## Screening gallium-doped crystals for a target substitution energy

This workflow searches 10 gallium-doped crystals for one whose substitution energy equals 0.6 eV to within 0.1 eV, calculating candidates one after another with MACE-MPA-0 in MACE.

As a starting point, the workflow draws on earlier calculations of the distance to the site's neighbours, listed here for every candidate.

```
candidate   crystal structure                      defect  mean distance to neighbours (Å)
Ti2Zn3Ge3                C2/m  Ga-doped, cell of 24 atoms                             2.83
TiCdAg2O4               P-3m1  Ga-doped, cell of 32 atoms                             2.08
TiSiO4                   Cmmm  Ga-doped, cell of 24 atoms                             1.98
NiSi2                fluorite  Ga-doped, cell of 24 atoms                             2.41
ZnSnAs2                 I-42d  Ga-doped, cell of 32 atoms                             2.51
Rh2Sn                    Pnma  Ga-doped, cell of 24 atoms                             2.70
Mg2Cd2Te3S               Pmm2  Ga-doped, cell of 32 atoms                             2.72
CdSnSb2                   R3m  Ga-doped, cell of 28 atoms                             2.69
Zn2Cd2HgS5                R3m  Ga-doped, cell of 40 atoms                             2.38
CoNi3Si8                Pm-3m  Ga-doped, cell of 24 atoms                             2.40
```

The choice is guided by earlier results for gallium-doped crystals, where the substitution energy is mostly lower when the distance to the site's neighbours is larger.

The first calculation, for Ga-doped Rh2Sn, yields -0.1 eV. The result falls short of the target, so the search moves to Ga-doped CdSnSb2, whose distance to the site's neighbours of 2.69 Å is smaller. It gives -0.2 eV. For Ga-doped CdSnSb2 the value moved away from the target, which the rule of thumb did not predict. The distance to the site's neighbours therefore does not decide the outcome alone, and the search continues. With the last result too low, Ga-doped ZnSnAs2 is chosen next for its smaller distance to the site's neighbours of 2.51 Å. Its calculation gives -0.3 eV. Here the rule of thumb fails: Ga-doped ZnSnAs2 moves the result away from the target, showing that the distance to the site's neighbours alone does not determine it. The workflow continues with another candidate. Since the result lies below the target, a crystal with a smaller distance to the site's neighbours is taken next: Ga-doped Zn2Cd2HgS5, at 2.38 Å, which gives 0.6 eV. Since the result lies within the tolerance around the target of 0.6 eV, this crystal is the one sought, and the search is complete.